The aim here is to find which of 11 crystals that contain vanadium has a bulk modulus of 115 GPa within 8 GPa, calculating the bulk modulus with SevenNet-l3i5 in SevenNet for one candidate at a time. The following table gathers the formation energy of the candidates, taken from earlier calculations.

| candidate | structure | formation energy (eV/atom) |
|---|---|---|
| Zr2VMo2N5 | R3m | −0.968 |
| V2N | I4_1/amd | −0.920 |
| VNi2Pd3Si2Ge | Pm | −0.511 |
| VMn2 | P6_3/mmc | −0.186 |
| Sc2V2CuIr | P4/mmm | −0.169 |
| Ta2VCN2 | P3m1 | −0.761 |
| ScVSi2S2 | P4mm | −0.847 |
| Hf4V2C3N3 | Pm | −1.161 |
| Ti3VMn4B4 | Amm2 | −0.481 |
| TiVSi3Ge | C2 | −0.466 |
| Ti2NbVGe8 | C222 | −0.344 |

Among crystals that contain vanadium, a higher formation energy has mostly gone along with a lower bulk modulus in earlier results, which served as a guide in this search.

The first candidate is Hf4V2C3N3, whose bulk modulus comes out as 247 GPa.

Being too high, the result leads to VNi2Pd3Si2Ge, a candidate with a higher formation energy of −0.511 eV/atom. Its calculation gives 179 GPa.

To bring the value down, the search moves to a higher formation energy and takes VMn2 (−0.186 eV/atom), which gives 243 GPa.

The result for VMn2 moved away from the target, against the rule of thumb, so the formation energy is evidently not all that counts. The search goes on. Since the result lies above the target, the next candidate has a higher formation energy. It is Sc2V2CuIr, at −0.169 eV/atom, and it gives 113 GPa.

That matches 115 GPa within the tolerance, so this crystal is the one being looked for.